Selecting from sheets that contain titanium by work function

The question here is which of the 14 sheets that contain titanium comes to a work function of 6.11 eV, to within 0.05 eV. Calculations are done one candidate at a time, with PBE+D3(BJ) in GPAW. The candidates and their mean nearest-neighbour distances, as obtained in earlier calculations, are as follows:

```
candidate	form	mean nearest-neighbour distance (Å)
TiSnSe4	3 layers	2.59
TiSeS	4 layers	2.45
ZrTiTe4	2 layers	2.79
ZrTiAs2Br2	2 layers	2.59
TiS2	parallel, S over Ti	2.41
ZrHfTiSe6	2 layers	2.60
TiMoS4	single layer	2.40
Ti3SnS8	2 layers	2.44
TiSnSe3S	single layer	2.54
TiCl3	single layer	2.42
TiBr3	single layer	2.55
HfTiTe2Se2	2 layers	2.66
ZrTiSe2S2	single layer	2.50
Hf2TiSe6	single layer	2.60
```

For sheets that contain titanium, earlier results link a larger mean nearest-neighbour distance to a smaller work function in most cases, so candidates were chosen with this in mind.

ZrTiSe2S2 is calculated first and gives 5.43 eV.

To bring the value up, a candidate with a smaller mean nearest-neighbour distance is needed. TiMoS4, whose mean nearest-neighbour distance is 2.40 Å, gives 6.11 eV.

That matches 6.11 eV closely enough, so the search stops after two runs.